Calculations with PBEsol in GPAW are used to answer one question: at which strain along [001] under uniaxial stress does TaNb3Bi2As2 (Pmm2) reach a mean nearest-neighbour distance of 2.6928 Å, within 0.0006 Å? The choice is restricted. Runs are possible at 0, +1.5, +3 and +4.5 %, and not at values in between.

We start at 0 %. The result is 2.6891 Å.

Here the result is too low. Since stretching a crystal usually moves its atoms apart, we can tell where to look rather than guess. The next run uses +1.5 %, and it yields 2.6926 Å. The result lies within the tolerance, so no further runs are needed.